At which pressure does the lattice parameter c of Sr2MoO4 (I4/mmm) reach 12.60 Å, within 0.01 Å? Runs with PBEsol in VASP answer this. The choice is limited to 0, 2, 4 and 8 GPa, since calculations are possible at these settings and at no others.

A first run at 0 GPa yields 12.84 Å. It is known that pressure usually shortens the lattice parameters. Because the current value is too high, the next run used 4 GPa and obtained 12.71 Å. By a straight line through the last two runs, the target lies at about 7.4 GPa. Taking the nearest setting, 8 GPa, the result is 12.60 Å. That result is within the tolerance, and the search stops after three runs.